# Dependence of the lattice parameter a of NiPd3Pt2Ge3 (Pm) on share of Ge replaced by Si

At which share of Ge replaced by Si does the lattice parameter a of NiPd3Pt2Ge3 (Pm) equal 6.448 Å, within 0.010 Å? r2SCAN calculations in VASP 6.6.1 are used to answer this. Runs are available at 0, 33.3, 66.7 and 100 % and at no intermediate or further settings.

The first calculation is done at 0 % and gives 6.482 Å.

The first run used a setting at one end of the available range, and the result was too high. Only settings on one side are therefore left, and 33.3 % was run next. It gave 6.428 Å. The results for the neighbouring settings 0 % and 33.3 % enclose 6.448 Å, but both miss it by more than the tolerance. The search therefore finds no suitable setting. The closest value is 6.428 Å for 33.3 %, and a straight line between the two results gives about 21 %.